From a set of 14 crystals of space group Pm, a crystal with a maximum atomic spin moment of 1.706 μB, allowing a deviation of 0.100 μB, is to be found. Each candidate is calculated individually in VASP 6.6.1 at the r2SCAN level. The geometries are those obtained from an earlier relaxation with PBEsol.

The following table lists the density of states near the Fermi level of every candidate, as known from earlier calculations.

```
candidate,DOS within 0.2 eV of the Fermi level (states/eV per atom)
MnCo2NiB4,0.297
ZrIrMo2Si4,0.496
MnCo2Pd5,0.656
Fe3CoB4,0.591
Co2Pd5Pt,0.840
MnFe4Co3,0.396
Fe3Co5,0.581
MnFe3B4,0.541
MnCrB7C,0.258
V3PtSi4,0.537
CoRh,1.073
NiPt2RuSi4,0.258
CrMoBiSb3,0.343
Co3IrSi3Ge,0.298
```

Candidates are selected using a trend found in earlier results for crystals of space group Pm: those with a higher density of states near the Fermi level mostly have a larger maximum atomic spin moment.

The search starts with Co2Pd5Pt, which gives 2.196 μB. This result is above the target, so a crystal with a lower density of states near the Fermi level is taken next: Fe3CoB4, whose density of states near the Fermi level is 0.591 states/eV per atom. It gives 1.720 μB. With this result inside the tolerance, the crystal is identified as the one sought, after two runs.